The task is to find the pressure at which H5C5N3O (P-1) has a minimum direct gap of 1.86 eV, within 0.02 eV. The calculations are carried out with vdW-DF3-opt1 in Quantum ESPRESSO 7.5. The runs are restricted to 0, 2, 4, 6 and 8 GPa, and no other settings can be used.

Starting at 0 GPa, we obtain 2.19 eV.

At the extreme setting the value is too high. With no setting further out to try, the search has to continue on the opposite side, and 2 GPa is the next candidate. Its result is 2.04 eV.

A straight line through the last two runs reaches the target at about 4.4 GPa. The nearest available setting is 4 GPa, which gives 1.94 eV.

A linear estimate from the last two runs puts the target at about 5.6 GPa. The nearest setting we can use is 6 GPa, giving 1.87 eV.

This is within the tolerance, so the search stops here.

Below is a summary of all the runs, kept in the order in which they were made.

<table>
<tr><th>pressure (GPa)</th><th>minimum direct gap (eV)</th></tr>
<tr><td>0</td><td>2.19</td></tr>
<tr><td>2</td><td>2.04</td></tr>
<tr><td>4</td><td>1.94</td></tr>
<tr><td>6</td><td>1.87</td></tr>
</table>